## Searching crystals that contain zinc for a target band gap

Which of 13 crystals that contain zinc has a band gap of 3.1 eV, within 0.1 eV? The band gap is calculated with LDA in SIESTA, one candidate at a time. The crystal structures were relaxed beforehand with PBE. Each candidate's mean atomic mass is known in advance and listed below.

| candidate | structure | mean atomic mass (u) |
|---|---|---|
| Zn3Al2Pd3 | Pmm2 | 71 |
| Zn4CdSe5 | I-4m2 | 77 |
| ZnPd3O4 | Pm-3n | 56 |
| ZnAl4CdO8 | F-43m | 30 |
| Zn5CdO6 | P3m1 | 45 |
| Sc2ZnO4 | spinel | 31 |
| ZnTe | wurtzite | 96 |
| MgHf2ZnO6 | Pmc2_1 | 54 |
| ZnS | P6_3mc | 49 |
| MgZn4S5 | R3m | 45 |
| MgZnO2 | Amm2 | 30 |
| MgZn5O6 | P3m1 | 37 |
| Y2Zn4CoPb4 | Pmm2 | 121 |

Earlier results for crystals that contain zinc show that a higher mean atomic mass mostly goes with a smaller band gap. This guides the choice.

Candidate one is Sc2ZnO4, at 2.9 eV. This is too low, so the next candidate has a lower mean atomic mass: ZnAl4CdO8, at 30 u. It gives 3.1 eV. That matches the target of 3.1 eV, so this is the crystal sought. The search ends after two runs.